### Which share of Si replaced by As gives Si5Ge (C2/m) the wanted lattice parameter c

Finding the share of Si replaced by As at which the lattice parameter c of Si5Ge (C2/m) is 9.3195 Å, within 0.0008 Å, took several CHGNet 0.3.0 calculations in the chgnet package, which I describe below. I should add that I can only run the calculations at 0, 3.33, 5 and 10 % and at nothing in between.

My starting point was 3.33 %, and the result there was 9.3279 Å. The value was too high. A single run says nothing about the direction, so the second run went to 5 %, where the result was 9.3241 Å. This was in the right direction but still short, so I continued to 10 % and got 9.3190 Å. Since this lies within the tolerance, the search was complete after three runs.